The task is to find the biaxial strain in the (010) plane at which InAg2Sn (Cmmm) has an in-plane stress of 0.9 GPa, within 0.2 GPa, using r2SCAN in VASP. Calculations are available only at -2, -1, +1 and +2 %.

The first run, at +2 %, gives 1.9 GPa. -1 % comes next and gives -1.2 GPa. It was chosen because the value so far is too high and more stretching needs more tensile stress. A straight line through the last two runs reaches the target at about +1.0 %. The nearest available setting, +1 %, gives 1.0 GPa. That is close enough to 0.9 GPa. The search needed three runs in all.

Below, each run appears in the order in which it was made.

```json
[
  {"strain (%)": 2, "in-plane stress (GPa)": 1.9},
  {"strain (%)": -1, "in-plane stress (GPa)": -1.2},
  {"strain (%)": 1, "in-plane stress (GPa)": 1.0}
]
```